In this section I look among 12 crystals that contain yttrium for one whose shear modulus is 52 GPa, to within 3 GPa. Each candidate was calculated in turn with PET-OMAD-S, using UPET.

I begin with the mean nearest-neighbour distance of the candidates, known from earlier calculations and given in the table below.

| candidate | structure | mean nearest-neighbour distance (Å) |
|---|---|---|
| LuYTl6 | P4/mmm | 3.286 |
| YSc3Al3In2N9 | P31m | 2.148 |
| K3LaY2Te6 | C2/m | 3.176 |
| Y3Sc2GaN6 | P3m1 | 2.301 |
| Y2Sc3GaN6 | R3 | 2.086 |
| YInAu2 | Heusler | 2.980 |
| YGaGe | P-62m | 2.675 |
| YRu2Si2 | I4/mmm | 2.514 |
| YBi | rock salt | 3.118 |
| YScPt2Sb2 | P-4m2 | 2.766 |
| YScNi2Bi2 | P-4m2 | 2.709 |
| YTaSe4 | P2/c | 2.558 |

Among crystals that contain yttrium, a larger mean nearest-neighbour distance has mostly gone together with a lower shear modulus in earlier results, and I let this guide my choice.

1. The first candidate is YRu2Si2, with a shear modulus of 72 GPa.
2. The result is above the target. Moving to a larger mean nearest-neighbour distance, I took YScPt2Sb2, at 2.766 Å, which gives 53 GPa.

The search is over: this is the crystal that meets the target of 52 GPa.